**Target mean nearest-neighbour distance in crystals of three elements**

Which of 11 crystals of three elements has a mean nearest-neighbour distance of 2.65 Å, within 0.04 Å? We calculate the mean nearest-neighbour distance for one candidate at a time with r2SCAN in the unnamed plane-wave code.

The table lists the mean atomic mass of each candidate. These values are already known.

| candidate | mean atomic mass (u) |
|---|---|
| InAuSn (C2/m) | 144 |
| AlTlF4 (P4/mmm) | 51 |
| Zr3MoN4 (P-6m2) | 53 |
| Ca5ZnO6 (Amm2) | 30 |
| NbVC (I-4m2) | 52 |
| ZnSiO3 (R-3) | 28 |
| LiMgC12 (P6/mmm) | 13 |
| CaMg4Sc (F-43m) | 30 |
| V3WSi2 (Fmm2) | 65 |
| Al5GaAs6 (Pmm2) | 55 |
| AlCu2W (P4/mmm) | 84 |

For crystals of three elements, earlier results link the two properties. Those with a higher mean atomic mass mostly have a larger mean nearest-neighbour distance. The next candidate is chosen on this basis. First candidate: AlTlF4. Result: 1.98 Å. Too low. We pick a candidate with a higher mean atomic mass, AlCu2W (84 u). The result is 2.55 Å. This is too low. So a crystal with a higher mean atomic mass is next: InAuSn, with 144 u. It gives 2.85 Å. The search ends without a match. Based on the results so far and the search rule, the wanted crystal should have a mean atomic mass between 84 u and 144 u. No untried candidate has a mean atomic mass in that range. The closest result was for AlCu2W, with 2.55 Å.